# Locating the strain along [010] under uniaxial stress at which AlGaSbP (Pmm2) attains a prescribed volume per atom

For AlGaSbP (Pmm2), the aim is to find the strain along [010] under uniaxial stress at which the volume per atom comes to 24.022 Å³ within 0.020 Å³. Calculations with PBEsol, carried out in VASP, settle the matter. It should be kept in mind that the available settings are restricted to -3.6, -2.4, -1.2 and 0 %, and no calculation can be performed between or beyond them.

The search opens with a run at 0 %, which gives 24.323 Å³.

It is known that stretching a crystal usually gives it more volume. With the current value too high, this fixes the side on which the search must continue, and the run with −2.4 % returned 24.021 Å³.

With 24.021 Å³ at −2.4 %, the target of 24.022 Å³ is met, and the search ends after two runs.